Calculations with PBE in VASP were used to locate the biaxial strain in the (001) plane at which the density of Ti3N2O3 (Cmc2_1) came to 3.85 g/cm³, within 0.01 g/cm³. Only the settings 0, +0.8, +1.6 and +2.4 % were available for the calculations.

The search began at +1.6 %, which gave 3.81 g/cm³. The value obtained so far was too low. Since stretching a crystal usually lowers its density, the search moved to 0 %, which gave 3.88 g/cm³. Drawing a straight line through the last two points gave an estimate of about +0.69 %. The nearest available setting was +0.8 %, which gave 3.85 g/cm³. This met the target of 3.85 g/cm³ within the tolerance, completing the search after three runs.